ZnTe (wurtzite): finding the biaxial strain in the (10-10) plane that gives a chosen effective electron mass

The aim here is to find the biaxial strain in the (10-10) plane that gives ZnTe (wurtzite) an effective electron mass of 0.087 mₑ, within 0.001 mₑ. I ran the calculations with PBEsol in VASP. The settings are limited to -2.4, -1.6, -0.8 and 0 %, so any run has to use one of them.

The search began at −1.6 %, with a result of 0.122 mₑ. The value is too high, and one run alone does not show the direction. A second run at −2.4 % gave 0.185 mₑ.

Drawing a straight line through the last two results, I expected the target near −1.16 %. The closest setting I could use was −0.8 %, which gave 0.089 mₑ. The direction was right, but the step was too short, so the next run was at 0 %. It gave 0.087 mₑ. So 0 % is the setting I was looking for: it gives 0.087 mₑ. The search ended after four runs.